The question to be answered is which of 11 crystals that contain iron has a net spin moment per atom of 1.313 μB, within 0.040 μB. The net spin moment per atom is calculated for one candidate at a time with r2SCAN in the unnamed plane-wave code. Before the values were computed, the structures were relaxed with LDA.

The table below lists the density of states near the Fermi level of the candidates, taken from earlier calculations.

```
candidate          DOS within 0.2 eV of the Fermi level (states/eV per atom)
Fe2SeO (I-4m2)                                                          0.64
FeCo2Pt (C2/m)                                                          0.82
FeCo5Pd2 (P3m1)                                                         0.84
Fe3NiPdPt (P3m1)                                                        0.61
FeNi (CsCl type)                                                        1.20
BiFeO3 (R3c)                                                            0.38
Mn2FeCo (Pmmm)                                                          0.49
Fe3CoB2 (Fmm2)                                                          0.57
Fe2Co3Ni3 (P-4m2)                                                       0.59
Mn2FeCoB4 (Pm)                                                          0.40
Fe3CoNiPt (P3m1)                                                        0.59
```

The selection is guided by earlier results for crystals that contain iron, in which a higher density of states near the Fermi level mostly accompanies a larger net spin moment per atom.

FeCo2Pt is calculated first. The result is 1.714 μB. As the result is too high, Fe2Co3Ni3 is taken next, its density of states near the Fermi level of 0.59 states/eV per atom being lower. The calculation gives 1.577 μB. A value above the target calls for a crystal with a lower density of states near the Fermi level. The choice falls on Mn2FeCoB4 (0.40 states/eV per atom), which yields 0.684 μB. If the last two results are joined by a straight line, the target corresponds to a density of states near the Fermi level of roughly 0.53 states/eV per atom. Among those not yet calculated, Fe3CoB2 (0.57 states/eV per atom) is nearest, and the result is 1.308 μB. The crystal sought has thus been found, after four runs.